Search among crystals that contain tin for a crystal with a prescribed basal-plane thermal expansion coefficient at 300 K

The aim was to identify, among 16 crystals that contain tin, a crystal whose basal-plane thermal expansion coefficient at 300 K is 3.6 ×10⁻⁶/K to within 0.9 ×10⁻⁶/K, with each candidate calculated in turn by PBEsol in VASP.

From earlier calculations, the formation energy is available for all candidates. These values are listed below.

| candidate | formation energy (eV/atom) |
|---|---|
| AuSn (NiAs type) | -0.211 |
| SnPbTe2 (R-3m) | -0.330 |
| Mg2SnS3 (P-3m1) | -1.092 |
| Si2Sn (P3m1) | 0.134 |
| Cd3SnS4 (P4/mmm) | -0.508 |
| NaSnN (P6_3mc) | -0.181 |
| Sn3TeSe2 (P-3m1) | -0.392 |
| NaSnP (P6_3mc) | -0.311 |
| KSnSb (P6_3mc) | -0.327 |
| HfSnSe (P4/nmm) | -0.759 |
| NaSnAs (P6_3mc) | -0.313 |
| SnPb2SeS2 (P-3m1) | -0.509 |
| K2HgSnTe4 (I-42m) | -0.548 |
| SiGe2Sn (P-4m2) | 0.065 |
| KSnBi (P6_3mc) | -0.266 |
| Si5Sn (P3m1) | 0.100 |

Among crystals that contain tin, a higher formation energy has mostly gone with a smaller basal-plane thermal expansion coefficient at 300 K in earlier results, and the choice of candidates is guided by this.

The search starts with HfSnSe, which yields a basal-plane thermal expansion coefficient at 300 K of 12.9 ×10⁻⁶/K. As the result is too high, Sn3TeSe2 was taken next because of its higher formation energy, -0.392 eV/atom, and it gives 22.1 ×10⁻⁶/K. The result for Sn3TeSe2 runs counter to the rule of thumb and lies further from the target, so the formation energy does not settle the matter by itself. With the result above the target, we turned to Si2Sn, whose formation energy of 0.134 eV/atom is higher, and found 3.5 ×10⁻⁶/K. This crystal is therefore the one that was looked for, and the search ends after three runs.